Effect of strain along [111] under uniaxial stress on the volume per atom of Si (diamond)

At what strain along [111] under uniaxial stress does the volume per atom of Si (diamond) come to 20.092 Å³, within 0.010 Å³? Calculations with Stillinger-Weber in LAMMPS 22 Jul 2025 answer this. The runs are restricted to -0.8, 0, +0.8 and +1.6 %.

A first calculation at 0 % yields 20.023 Å³. It is known that stretching a crystal usually gives it more volume. As the value obtained so far is too low, +1.6 % is chosen next and yields 20.175 Å³. By a straight line through the two latest runs, the target lies at about +0.73 %, so +0.8 % is next, giving 20.097 Å³. The target is reached at +0.8 %, with 20.097 Å³, after three runs.